## Search over pressure for a chosen mean nearest-neighbour distance of GeBi2Te2S2 (I-4m2)

The question for this entry: at which pressure does the mean nearest-neighbour distance of GeBi2Te2S2 (I-4m2) reach 2.818 Å, within 0.007 Å? We answer it with PBE calculations in VASP. Runs are possible only at 0, 2, 4 and 8 GPa.

The first run, at 4 GPa, gives 2.786 Å.

The current result is too low. It helps to recall that pressure usually brings the atoms closer together. Following that, we moved to 0 GPa, with a result of 2.861 Å.

A linear estimate from the last two runs points to about 2.3 GPa. We run at the closest available setting, 2 GPa, and get 2.820 Å.

This is close enough to the target of 2.818 Å, and the search stops after three runs.

For reference, here are all the runs from this entry, in the order they were done.

| pressure (GPa) | mean nearest-neighbour distance (Å) |
|---|---|
| 4 | 2.786 |
| 0 | 2.861 |
| 2 | 2.820 |